The aim is to find which of 9 crystals that contain magnesium has an effective electron mass of 0.23 mₑ, to within 0.02 mₑ. The effective electron mass is calculated with PBE in VASP, one candidate at a time. Previous calculations give the band gap for each of the candidates. These values are set out in the table that follows.

| candidate | structure | band gap (eV) |
|---|---|---|
| MgAgAsS3 | Cc | 2.04 |
| Li2MgNb2O7 | I4/mmm | 1.52 |
| MgMn3F8 | Immm | 2.28 |
| MgSO4 | Cmcm | 5.51 |
| MgPb4Se2S3 | Cm | 0.71 |
| La2MgP2Te | P-6m2 | 1.31 |
| MgCdO2 | Cm | 1.05 |
| Mg2CdHgTe4 | Cm | 0.89 |
| Mg2Cd2TeSe3 | P3m1 | 0.92 |

For crystals that contain magnesium, previous results indicate that the band gap and the effective electron mass tend to rise together, a larger band gap mostly accompanying a larger effective electron mass. The next candidate is chosen with this in mind. The first candidate is MgSO4, with an effective electron mass of 0.50 mₑ. Since the result exceeds the target, MgMn3F8 is chosen next for its smaller band gap of 2.28 eV. Its value is 0.56 mₑ. With MgMn3F8 the result moves the wrong way, so the band gap is only a rough guide. The search continues from here. Since the result exceeds the target, MgPb4Se2S3 is chosen next for its smaller band gap of 0.71 eV. Its value is 0.23 mₑ. This crystal matches the target within the tolerance and is the one sought.